At which biaxial strain in the (001) plane does CaS (rock salt) reach a density of 2.756 g/cm³, within 0.007 g/cm³? We answer this with PET-OMAD-S+D3(BJ) calculations in UPET 0.3.1. Runs can only be done at -1.5, -0.75, 0, +0.75 and +1.5 %.

We start at 0 % and obtain 2.794 g/cm³. It is known that stretching a crystal usually lowers its density. As the current value is too high, the search moves to +1.5 % and obtains 2.721 g/cm³. Next, a linear estimate: about +0.78 %. The nearest available setting is +0.75 %, and it gives 2.757 g/cm³. That is close enough to the target of 2.756 g/cm³, and the search stops here.